Reaching a target strain normal to the plane in Nb2AsP (Cc) by varying the biaxial strain in the (001) plane

To find the biaxial strain in the (001) plane at which Nb2AsP (Cc) has a strain normal to the plane of 1.00 %, within 0.20 %, a series of PBEsol calculations was run in VASP. Only the settings -1.6, -0.8, +0.8 and +1.6 % were available for the runs.

At -1.6 %, the first calculation gives a value of 1.73 %. At this point the result is too high. It is known that a crystal that is stretched in a plane usually gets thinner across it. This points the search toward +0.8 %, where the value is -0.88 %.

A linear estimate from the last two results places the target near -0.93 %, so the next run is at -0.8 %, the closest available setting. It yields 0.94 %. That value is close enough to the target of 1.00 %, and no further runs are needed.